Goal: find the strain along [001] under uniaxial stress at which the density of MnFe2Ni6Pd3 (Pm) is 9.771 g/cm³, give or take 0.005 g/cm³. The calculations are done with PBEsol in the unnamed code. Only a fixed set of settings is available for runs, namely -1.5, -0.75, 0, +0.75 and +1.5 %.

The first result, at 0 %, is 9.746 g/cm³. We know that stretching a crystal usually lowers its density. With the current value too low, that points toward −0.75 %, which comes out at 9.770 g/cm³. This is close enough to the target of 9.771 g/cm³, which ends the search after two runs.